Volume per atom of HC5SIO (P2_1/c) as a function of pressure

This search looks for the pressure at which the volume per atom of HC5SIO (P2_1/c) comes to 13.89 Å³, to within 0.20 Å³. rVV10 calculations, run in the unnamed plane-wave code. Runs are possible only at 0, 1.5, 3, 4.5 and 6 GPa.

The starting run, at 1.5 GPa, yields 14.66 Å³. As pressure lowers the volume per atom, a value that is too high calls for a step toward 4.5 GPa. That run gives 13.34 Å³. The last two runs put the target at about 3.2 GPa on a straight line. The closest setting, 3 GPa, gives 13.91 Å³. Close enough to the target of 13.89 Å³. Search finished.